### C (diamond): volume per atom controlled by biaxial strain in the (001) plane

We look for the biaxial strain in the (001) plane that brings the volume per atom of C (diamond) to 5.59 Å³, within 0.02 Å³, using PBEsol calculations in GPAW 26.7.0. Runs are possible only at the following settings: 0, +1.2, +2.4 and +3.6 %.

First run: +2.4 %, giving 5.83 Å³.

0 % is chosen next, because the value is too high and stretching a crystal usually gives it more volume. It gives 5.60 Å³.

This lies within the tolerance of the target, so no further run is needed. Total: two runs.